At which share of Al replaced by In does the density of GaAlP2 (Pm) reach 4.45 g/cm³, within 0.06 g/cm³? To answer this, calculations with PBEsol in SIESTA 5.4.2 are run at several settings. For this question we are restricted to runs at 0, 25, 50, 75 and 100 %.

We begin at 25 %, where the calculation yields 3.54 g/cm³. The value so far lies below the target. Since one run cannot show the direction to go, we try 75 % next and obtain 4.16 g/cm³.

A linear estimate from the last two runs places the target at roughly 98 %, so the next run is at the nearest available setting, 100 %. It gives 4.43 g/cm³. The result is close enough to the target value of 4.45 g/cm³ to fall within the tolerance, and the search is complete after three runs.